We search among 14 crystals that contain antimony for one with an effective electron mass of 0.127 mₑ within 0.030 mₑ, computing one candidate after the other with PBEsol in VASP 6.6.1.

From earlier calculations we already know the band gap of every candidate. The table collects these values.

\begin{tabular}{lr}
\hline
candidate & band gap (eV) \\
\hline
Al3GaSb4 (I-42m) & 0.764 \\
Ga3SbO6 (R3) & 1.466 \\
Ba2ScSbO6 (P4/mmm) & 0.626 \\
K2TaSbO6 (Fm-3m) & 2.548 \\
Li6BiSb (R-3m) & 0.519 \\
Al2GaSbAs2 (Imm2) & 0.978 \\
Sb2O3 (Fdd2) & 2.850 \\
Al5In2Sb3AsP3 (Cm) & 0.558 \\
NbSbS4 (I-4) & 0.528 \\
Ba2LaSbO6 (C2/m) & 3.973 \\
Ga3Sb2As5 (Imm2) & 0.296 \\
Al3In2Sb5 (Imm2) & 0.580 \\
Al4SbAs3 (Pmm2) & 0.729 \\
InAlSb2 (R3m) & 0.401 \\
\hline
\end{tabular}

Earlier results for crystals that contain antimony show that those with a larger band gap mostly have a larger effective electron mass. We use this to guide the choice.

We start with Ga3SbO6, which gives 0.553 mₑ. We need a smaller band gap and take Ga3Sb2As5, with 0.296 eV. It returns 0.157 mₑ. The result satisfies the target 0.127 mₑ, so the search ends here. It takes two runs.